This section asks one question. What biaxial strain in the (010) plane gives IrRu3O8 (Cmmm) an in-plane stress of 3.25 GPa, within 0.60 GPa? Runs with GFN1-xTB in tblite settle it. The available settings are -2, -1, +1 and +2 %. No others can be used.

The search begins at -1 %, with a result of -3.06 GPa. A value that is too low calls for a change of setting. Since more stretching needs more tensile stress, the change went toward +1 %. This gave 2.95 GPa. This is within the tolerance, and the search ends.